**Search among crystals that contain fluorine for a specified value of the maximum zone-centre phonon frequency without LO shift**

The task is to identify which of 15 crystals that contain fluorine has a maximum zone-centre phonon frequency without LO shift of 1649.83 cm⁻¹ within 100.00 cm⁻¹. Candidates are calculated one after another with r2SCAN+D3(BJ), using the unnamed code. Earlier calculations provide the mean nearest-neighbour distance of every candidate, as summarised in the table below.

```
candidate       structure  mean nearest-neighbour distance (Å)
PH20C20S12O4F6        P-1                               1.3259
CaClF              P4/nmm                               2.5366
MgF2               rutile                               1.9719
La2SeCl2F2           R-3m                               2.6870
C4S3F4                P-1                               1.4864
HfZnF6                R-3                               2.0040
TiZnF6                R-3                               1.8882
BaTiF6               R-3m                               1.9816
SrCa2F6            I4/mmm                               2.3801
SnBr2F2              Cmmm                               2.2291
SrClF              P4/nmm                               2.6821
H6C14SN2OF2           P-1                               1.2373
BaClF              P4/nmm                               2.8292
C11F7                C2/m                               1.3239
C5F4               P2_1/c                               1.3392
```

Candidates were chosen with reference to earlier results for crystals that contain fluorine, which show that a larger mean nearest-neighbour distance mostly goes with a lower maximum zone-centre phonon frequency without LO shift.

The calculation for SrClF, chosen as the first candidate, gives 318.76 cm⁻¹. A crystal with a smaller mean nearest-neighbour distance is required because the result lies below the target. MgF2, with a mean nearest-neighbour distance of 1.9719 Å, is calculated next and gives 525.30 cm⁻¹. This result is too low, so a crystal with a smaller mean nearest-neighbour distance is taken next: C5F4, with a mean nearest-neighbour distance of 1.3392 Å. It gives 1686.10 cm⁻¹. This crystal is thus the one sought, and no further candidates were calculated. In total, three runs were made.